Matching the density of CoNiAu2Sn4 (C2/m) to a goal through the biaxial strain in the (001) plane

Using PBEsol in VASP 6.6.1, we look for the biaxial strain in the (001) plane that brings the density of CoNiAu2Sn4 (C2/m) to 10.86 g/cm³, with a tolerance of 0.02 g/cm³. The available settings are limited to -4.5, -3, -1.5 and 0 %.

Our first try is at 0 %, which gives 10.74 g/cm³.

Our current value is too low, and stretching a crystal usually lowers its density. The search therefore moves to -3 %, which gives 10.99 g/cm³.

The last two runs, joined by a straight line, put the target at roughly -1.4 %. At -1.5 %, the closest setting to that, the result is 10.87 g/cm³.

This is close enough to the target, and no further runs are needed.

The following table gathers every run described so far, listed in the order they were made.

```
strain (%),density (g/cm³)
0,10.74
-3,10.99
-1.5,10.87
```